This search concerns 8 crystals that contain sulfur, of which one with a density within 0.1 g/cm³ of 3.8 g/cm³ is to be found. Each candidate is evaluated separately in the chgnet package with CHGNet 0.3.0. For guidance, the mean atomic mass of every candidate, known in advance, is tabulated below.

```json
[
  {"candidate": "Zr2SN2 (P-3m1)", "mean atomic mass (u)": 49},
  {"candidate": "SnPb3S4 (Cmmm)", "mean atomic mass (u)": 109},
  {"candidate": "Mg4Se3S (Pm-3m)", "mean atomic mass (u)": 46},
  {"candidate": "NaS (P6_3/mmc)", "mean atomic mass (u)": 28},
  {"candidate": "ZnS (wurtzite)", "mean atomic mass (u)": 49},
  {"candidate": "BaS (rock salt)", "mean atomic mass (u)": 85},
  {"candidate": "Ni2SeS (P-6m2)", "mean atomic mass (u)": 57},
  {"candidate": "CdZnS2 (P-4m2)", "mean atomic mass (u)": 60}
]
```

For crystals that contain sulfur, earlier results indicate that the density is mostly higher where the mean atomic mass is higher. The candidates are chosen on this basis.

The search begins with Zr2SN2, giving 5.3 g/cm³.

As the last result is too high, NaS, with a lower mean atomic mass (28 u), was calculated next and gave 2.0 g/cm³.

Joining the last two results by a straight line, the target corresponds to a mean atomic mass of approximately 39 u. The calculation for Mg4Se3S, the nearest remaining candidate at 46 u, gave 3.8 g/cm³.

The target of 3.8 g/cm³ is thereby met within the tolerance, and this crystal is identified as the one sought.